# Determination of the biaxial strain in the (0001) plane at which AlGa2N3 (P3m1) attains a specified volume per atom

This entry documents a search for the biaxial strain in the (0001) plane at which AlGa2N3 (P3m1) attains a volume per atom of 11.170 Å³ (tolerance 0.040 Å³), using PET-OMat-S in UPET 0.3.1. Results exist for the settings -2, -1, 0, +1 and +2 % only. Intermediate settings were not computed.

The search begins at -2 %, where the result is 11.017 Å³.

As stretching a crystal usually gives it more volume, and the value obtained so far was too low, the search continued with -1 %. The result was 11.195 Å³. The result is close enough to 11.170 Å³, so no further runs are needed. The search took two runs.